# Searching films with (110) faces for a target electron affinity

The aim is to find which of 10 films with (110) faces has an electron affinity of 1.9 eV to within 0.1 eV. Candidates are taken one at a time and calculated with PBEsol in GPAW 26.7.0.

The candidates and their band gap, as known from earlier calculations, are these:

| candidate | crystal structure | film | band gap (eV) |
|---|---|---|---|
| ZrCoBi(110) | half-Heusler | 4.3 Å | 0.151 |
| BP(110) | zinc blende | 20.8 Å | 0.256 |
| SiC(110) | zinc blende | 7.7 Å, H-capped | 1.929 |
| CdF2(110) | fluorite | 21.0 Å | 2.749 |
| H4BrN(110) | P-43m | 5.6 Å | 3.898 |
| Cs2SnCl6(110) | Fm-3m | 11.0 Å | 2.666 |
| In2SbAs(110) | – | 9 Å, As at the surface | 0.638 |
| GeSnTe2(110) | P4/mmm | 12.2 Å | 0.325 |
| RbCl(110) | CsCl type | 16.5 Å | 4.358 |
| LiCl(110) | rock salt | 5.4 Å | 4.633 |

In films with (110) faces, as earlier results show, the electron affinity mostly decreases as the band gap becomes larger. This served as our guide in the search. The search begins with SiC(110). Its electron affinity is 3.2 eV. Since the value is too high, the next choice is H4BrN(110), with a larger band gap of 3.898 eV. Its result is 1.8 eV. That matches the target of 1.9 eV, and the search stops after two runs.